I looked for the share of In replaced by Al that brings the Poisson's ratio of GaIn3P4 (Pm) to 0.2707, within 0.0008, using r2SCAN in the unnamed plane-wave code. We can only run at 0, 33.3, 66.7 and 100 %, which means the closest match among those is the best we can report.

The first run, at 0 %, gives 0.2753. Since the first run used an extreme setting and its value was too high, the search can only move one way from there. The next run, with 33.3 %, gave 0.2703. That sits within the tolerance of the target, so no further runs are needed. Total: two runs. For exactly 0.2707, interpolation between runs gives a setting of about 30.6 %.